At which biaxial strain in the (0001) plane does the minimum direct gap of MoSeS (P-6m2) come to 1.020 eV, within 0.020 eV? Calculations with PBE+D3(BJ) in VASP answer the question. For this question, the data set offers runs at -2, -1, 0, +1 and +2 % and nowhere else.

At −2 %, the first calculation yields 1.148 eV. A value that is too high at the outermost setting leaves only one direction open. The search therefore tries 0 % next and obtains 0.884 eV. The last two runs, joined by a straight line, point to about −1.0 %. The closest available setting, −1 %, gives 1.011 eV. The target, 1.020 eV, is reached within the tolerance, and the search stops.